## Screening crystals that contain germanium for a target band gap

Among 10 crystals that contain germanium, a crystal is sought whose band gap equals 1.932 eV to within 0.100 eV. Candidates are calculated one after the other with RPBE in GPAW. The calculations were performed on structures relaxed beforehand with PBE.

The known mean atomic masses of the candidates are listed in the table below.

```
candidate       structure  mean atomic mass (u)
GeSn3C2              P3m1                  75.5
GeO2               P3_221                  34.9
NbAuGeC               R3m                  93.6
ZrSi3Ge2C2           P3m1                  43.1
ZrGe3O8              C222                  36.4
In2GeTe2S2          I-4m2                  88.8
Li2Al2SiGe3O12         P1                  25.3
GeSnO4             P2_1/c                  42.6
SiGe             wurtzite                  50.4
Si2GeC               P3m1                  35.2
```

Among crystals that contain germanium, a higher mean atomic mass has mostly gone with a smaller band gap in earlier results, and the search makes use of this.

The search begins with ZrSi3Ge2C2, which gives 0.000 eV. As the value falls short of the target, the next candidate is chosen with a lower mean atomic mass. This is Li2Al2SiGe3O12 (25.3 u), which yields 3.763 eV. A straight line through the last two results puts the target at a mean atomic mass of about 34.0 u. GeO2 comes nearest among those left, at 34.9 u. It gives 3.369 eV. Since the value is too high, a candidate with a higher mean atomic mass follows, namely GeSnO4 with 42.6 u. The calculation gives 0.697 eV. A straight line through the last two results puts the target at a mean atomic mass of about 39.0 u. Of the remaining candidates, ZrGe3O8 comes nearest (36.4 u), and it gives 2.340 eV. The search ends here without a match. Taken together with the guiding rule, the results so far place the mean atomic mass of the wanted crystal between 36.4 u and 42.6 u, yet none of the untried candidates falls in this interval. The closest result, obtained after five runs, was that of ZrGe3O8, at 2.340 eV.